**Strain along [1-100] under uniaxial stress as a control on the minimum direct gap of B (R-3m)**

We search for the strain along [1-100] under uniaxial stress that brings the minimum direct gap of B (R-3m) to 2.129 eV, with a tolerance of 0.010 eV. Each run uses r2SCAN in GPAW. Only the settings -0.75, 0, +0.75 and +1.5 % are available for runs.

The first run, at +1.5 %, gives 2.171 eV.

The first result, taken at an end of the range, was too high. This leaves only one direction open. Running with 0 % gives 2.036 eV.

The last two runs define a line that meets the target near +1.03 %. Running at +0.75 %, the nearest setting, gives 2.100 eV.

Between the neighbouring settings +0.75 % and +1.5 % the result passes the target of 2.129 eV, yet neither falls within the tolerance. The closer one is +0.75 %, at 2.100 eV. By linear interpolation the target would be reached at about +1.06 %.